Which biaxial strain in the (100) plane gives Zn2GaCuTe4 (I-42m) the wanted density

We search for the biaxial strain in the (100) plane that brings the density of Zn2GaCuTe4 (I-42m) to 5.597 g/cm³, allowing 0.008 g/cm³, using HSE06 in the unnamed code. Only the settings -1.6, -0.8, 0, +0.8 and +1.6 % can be computed, and the search is restricted to them.

Starting from 0 %, the calculation returns 5.674 g/cm³. So far the result is too high. It is known that stretching a crystal usually lowers its density. This points to +1.6 % as the next setting, which yields 5.592 g/cm³.

The result is close enough to 5.597 g/cm³, and no further runs are needed. Between the calculated points, 5.597 g/cm³ itself would fall at roughly +1.502 %.